The question here is at which biaxial strain in the (010) plane the strain normal to the plane of CoNiPt2 (Cmmm) reaches -3.30 %, within 0.30 %. It is answered with EAM calculations in LAMMPS. For this question the available runs cover -2, -1, +1 and +2 % only.

A first calculation at -1 % returns 1.62 %. So far the result is too high. It is known that a crystal that is stretched in a plane usually gets thinner across it, so +1 % is the natural next step, and it gives -1.66 %. Taking a straight line through the previous two runs, the target falls at about +2.0 %, and the closest setting that can be used, +2 %, produces -3.37 %. This meets the target of -3.30 % within the tolerance, and the search is complete.